We looked for a crystal with an ionisation energy of 5.15 eV, within 0.04 eV, among 11 films that contain boron. Each candidate was calculated in turn with PBEsol in GPAW 26.7.0.

Values of the mean nearest-neighbour distance, known for each candidate from earlier work, are given in the table below.

```
candidate,crystal structure,film,mean nearest-neighbour distance (Å)
B2SbAs(11-20),R3m,8.9 Å,2.089
InBAs2(11-20),R3m,7.6 Å,2.192
Al2B3P5(010),Cm,3.4 Å,1.963
AlBSbAs(11-20),R3m,5.8 Å,2.128
GaBSb2(11-20),R3m,8.0 Å,2.344
AlBAs2(11-20),R3m,7.4 Å,2.149
InB2P3(100),Imm2,6.8 Å,2.039
NaBS2(010),P2_1/c,8.2 Å,1.989
AlBP2(11-20),P3m1,10.5 Å,2.050
GaCu2BSe4(100),I-4,10.8 Å,2.166
NaBF4(001),Cmcm,13.7 Å,1.558
```

In choosing among the candidates, use was made of earlier results for films that contain boron: those with a larger mean nearest-neighbour distance had mostly shown a lower ionisation energy.

A first calculation, for GaBSb2(11-20), gave an ionisation energy of 4.68 eV.

As the value was below the target, InBAs2(11-20) was calculated next, having a smaller mean nearest-neighbour distance, 2.192 Å. It gave 4.80 eV.

The value lay below the target. The next candidate therefore had a smaller mean nearest-neighbour distance: AlBAs2(11-20), with 2.149 Å, which gave 5.13 eV.

It was thus the crystal that had been looked for, with a result matching the target of 5.15 eV.